Searching crystals of space group Cmmm for a target maximum atomic spin moment

Goal: a maximum atomic spin moment of 0.712 μB ± 0.040 μB among 8 crystals of space group Cmmm. Candidates are calculated one by one (BLYP, SIESTA). The crystal structures were relaxed beforehand with PBE.

From earlier calculations, the candidates have the following densities of states near the Fermi level.

```
candidate	DOS within 0.2 eV of the Fermi level (states/eV per atom)
HfVO4	0.467
TaVO4	0.504
Ni5Pt	1.613
TiVO4	0.495
CrCuF4	0.315
Ni3Cu	1.279
VWO4	0.442
NbRuO4	0.603
```

Among crystals of space group Cmmm, a higher density of states near the Fermi level has mostly gone with a smaller maximum atomic spin moment in earlier results, and the choice follows this. Start with TaVO4: 1.743 μB. Above the target, so a higher density of states near the Fermi level is needed: Ni3Cu, at 1.279 states/eV per atom, gives 0.585 μB. The result is too low. NbRuO4, with the lower density of states near the Fermi level of 0.603 states/eV per atom, follows and gives 0.700 μB. This matches 0.712 μB within the tolerance, so this crystal is the one looked for.